Determination of the strain along [100] under uniaxial stress that gives SiGe5Sn2 (Pm) a specified density

For SiGe5Sn2 (Pm), the strain along [100] under uniaxial stress is sought at which the density equals 4.818 g/cm³ within a tolerance of 0.008 g/cm³. The density is calculated with PBE using VASP 6.6.1. Calculations are available only at 0, +1.5, +3 and +4.5 %.

A first calculation at +4.5 % yields 4.802 g/cm³.

Stretching a crystal usually lowers its density, as is known. As the value so far is too low, the search continues with +1.5 %, which produces 4.885 g/cm³.

The results at +1.5 % and +4.5 % lie on either side of the target. A run at +3 %, which falls between them, gives 4.843 g/cm³.

The search ends without a setting that satisfies the tolerance. Settings +3 % and +4.5 % are neighbours, and the target of 4.818 g/cm³ lies between their results. Of these, +4.5 % comes closest, at 4.802 g/cm³. Interpolating linearly, the target would be reached near +3.9 %.